**Finding the biaxial strain in the (100) plane at which Mg3ZnO4 (Pmmm) reaches a target maximum zone-centre phonon frequency without LO shift**

Which biaxial strain in the (100) plane gives Mg3ZnO4 (Pmmm) a maximum zone-centre phonon frequency without LO shift of 554.31 cm⁻¹? We accept results within 0.80 cm⁻¹. The calculations use VASP with PBEsol. Only a fixed set of settings can be used. These are -1, 0, +1 and +2 %.

We start at 0 %. The result is 564.97 cm⁻¹.

The result is too high, and one run cannot tell us which way to move. At +1 % we get 558.62 cm⁻¹.

A straight line through the last two runs reaches the target at about +1.7 %. The nearest available setting is +2 %. It gives 553.87 cm⁻¹.

It is within the tolerance. So three runs were enough to reach the target.

The runs are summed up in the table that follows. They appear in the order in which they were made.

```
strain (%)  max. phonon at Γ, no LO shift (cm⁻¹)
0                                         564.97
1                                         558.62
2                                         553.87
```